Progress on finding the share of Al replaced by Ga that gives Al2O3 (R-3c) the wanted band gap

The question for this part of the work was at what share of Al replaced by Ga the band gap of Al2O3 (R-3c) comes to 6.3 eV, within 0.2 eV. We answered it with TASK calculations in VASP 6.6.1. The geometries entering these calculations come from an earlier relaxation with r2SCAN. Only the settings 0, 25, 50, 75 and 100 % were available for runs, and no values between them have been computed.

The search opened with a run at 100 %, which gave 4.5 eV. Since the first result was too low and had come from a setting at the edge of the range, every remaining candidate lay on a single side of it. The search moved to 75 %, and this run gave 5.3 eV. A linear estimate from the latest two points places the target at roughly 44 %, and the run at the nearest setting, 50 %, returned 5.9 eV. From a linear estimate based on the last two runs we expected the target at about 33 %, so we ran at 25 %, the closest setting available, and obtained 7.0 eV. The settings 25 % and 50 % are neighbours, and the target of 6.3 eV lies between their results, yet both miss it by more than the tolerance allows. The closest result came from 50 %, at 5.9 eV, and a linear interpolation suggests the target would be reached at about 41 %.